## Target effective electron mass: a search over crystals with the cubic perovskite structure that contain oxygen

Target: an effective electron mass of 0.458 mₑ, within 0.010 mₑ. Candidates: 13 crystals with the cubic perovskite structure that contain oxygen. Each is calculated with r2SCAN in VASP, one at a time. The band gap of each candidate is known from earlier calculations:

| candidate | band gap (eV) |
|---|---|
| KTaO3 | 2.58 |
| HfSnO3 | 2.13 |
| TaAgO3 | 2.34 |
| PbZrO3 | 2.82 |
| AlBiO3 | 2.08 |
| YBO3 | 3.30 |
| SrHfO3 | 4.34 |
| SrZrO3 | 3.88 |
| MgZrO3 | 1.40 |
| SnSiO3 | 1.62 |
| BaZrO3 | 3.66 |
| YGaO3 | 3.30 |
| CaZrO3 | 3.88 |

The choice is guided by earlier results for crystals with the cubic perovskite structure that contain oxygen. In these, the effective electron mass is mostly larger where the band gap is larger. A first calculation on KTaO3 gives 0.418 mₑ. Too low. Next is PbZrO3, whose band gap is larger at 2.82 eV. The result is 0.289 mₑ. Contrary to the rule of thumb, the result for PbZrO3 moved away from the target. The band gap is not the only factor here. We go on. To bring the value up, a crystal with a larger band gap is chosen. This is SrZrO3 (3.88 eV), which gives 0.511 mₑ. From a straight line through the last two points, the target lies near a band gap of 3.63 eV. We take BaZrO3, at 3.66 eV, and get 0.504 mₑ. This is too high. A crystal with a smaller band gap is next: YBO3, with 3.30 eV. It gives 0.460 mₑ. This crystal matches the target. No further candidates are needed.